Which of 15 crystals of space group P3m1 that contain nitrogen reaches an elastic constant C11 of 275.1 GPa, within 10.0 GPa? MACE-MPA-0 calculations in MACE 0.3.16 test one candidate at a time. The table lists the volume per atom of each candidate, as known from earlier calculations.

| candidate | volume per atom (Å³) |
|---|---|
| HfVN2 | 10.260 |
| HfNb2CN2 | 11.327 |
| Nb4VAlN6 | 10.187 |
| AlGa3PN3 | 13.281 |
| Sc2Al3InN6 | 12.726 |
| TaNb5N6 | 12.899 |
| ZrHfWN3 | 11.479 |
| NbCrN2 | 11.415 |
| MgGePN | 16.748 |
| ZrHfCrN3 | 10.691 |
| TaVCN | 10.231 |
| Al3In3P4N2 | 19.788 |
| AlGa2As2N | 18.778 |
| MgHfN2 | 12.570 |
| ZrHf2TaN4 | 11.500 |

For crystals of space group P3m1 that contain nitrogen, earlier results suggest that the elastic constant C11 is mostly lower where the volume per atom is larger, so the choice follows the volume per atom.

The search starts with MgGePN, which gives 170.7 GPa. To go up, the next choice is AlGa3PN3, whose volume per atom of 13.281 Å³ is smaller. It gives 199.0 GPa. Since the result falls short of the target, the next candidate is chosen with a smaller volume per atom. This is ZrHfWN3, with a volume per atom of 11.479 Å³, and its calculation yields 410.6 GPa. Linear estimate: a volume per atom of about 12.633 Å³. Nearest remaining candidate MgHfN2 (12.570 Å³), result 331.7 GPa. The linear estimate from the last two results is a volume per atom of about 13.353 Å³. The closest remaining candidate is TaNb5N6, at 12.899 Å³: 272.2 GPa. This crystal fits the target, so the search stops here.